## Biaxial strain in the (010) plane needed for a given strain normal to the plane in ZnSe2C2 (Pc)

Search over biaxial strain in the (010) plane for ZnSe2C2 (Pc). Target strain normal to the plane: -1.68 % ± 0.20 %. Method PBEsol, program GPAW. Runs are possible only at -2.4, -1.2, +1.2 and +2.4 %.

Run 1: -2.4 %, result 1.68 %. As a crystal that is stretched in a plane usually gets thinner across it, a value that is too high calls for a step toward +1.2 %. That run gives -0.82 %. Drawing a line through the last two results gives about +2.4 %. At +2.4 % the result is -1.63 %. This result is close enough to -1.68 %, and the search ends.